## Screening crystals that contain silver for a given maximum zone-centre phonon frequency without LO shift

Search over 14 crystals that contain silver for a maximum zone-centre phonon frequency without LO shift of 241.6 cm⁻¹, to within 10.0 cm⁻¹. Calculations: PBE in CP2K 2026.2, one crystal at a time. The mean atomic mass of each candidate is already known:

| candidate | mean atomic mass (u) |
|---|---|
| Al3Ag (Cu3Au type) | 47.20 |
| CrAgSe2 (R3m) | 79.45 |
| AlAg (WC type) | 67.43 |
| LiAgSe (P4/mmm) | 64.59 |
| NbAg3S4 (P-43m) | 68.09 |
| Al3Ag (P4/mmm) | 47.20 |
| BaAg2Se2 (I4/mmm) | 102.20 |
| KAgBr2 (P-3m1) | 76.69 |
| Ag4Br3Cl (Pm-3m) | 88.33 |
| CoAgO2 (R-3m) | 49.70 |
| CuAgGeS3 (Cm) | 56.70 |
| LiAg2Pb (Heusler) | 107.47 |
| LiInAg2 (Heusler) | 84.38 |
| AgPb (CsCl type) | 157.53 |

Within crystals that contain silver, earlier results suggest that a higher mean atomic mass mostly means a lower maximum zone-centre phonon frequency without LO shift. Candidates picked with that in mind. For AgPb, taken first, the calculated maximum zone-centre phonon frequency without LO shift is 71.7 cm⁻¹. That is below the target. Moved to a lower mean atomic mass with LiAg2Pb, at 107.47 u. Result: 235.6 cm⁻¹. This is the crystal sought (target 241.6 cm⁻¹). Search stopped after two runs.